Take NaMnP (P4/nmm). We change its thickness of a film with (100) faces until the net spin moment per atom is 0.57 μB, within 0.01 μB. The calculations are PBEsol, done in VASP. There are runs at 5.6, 7.4, 9.3 and 11.1 Å. Those are the only settings we can use.

The first run is at 9.3 Å. It gives 0.61 μB. We are above the target. To learn which way to move, we run at 7.4 Å. The result is 0.66 μB. Wrong direction. The next run is at 11.1 Å, on the other side. The result is 0.57 μB. That result falls inside the tolerance. The search ends here, with three runs in total.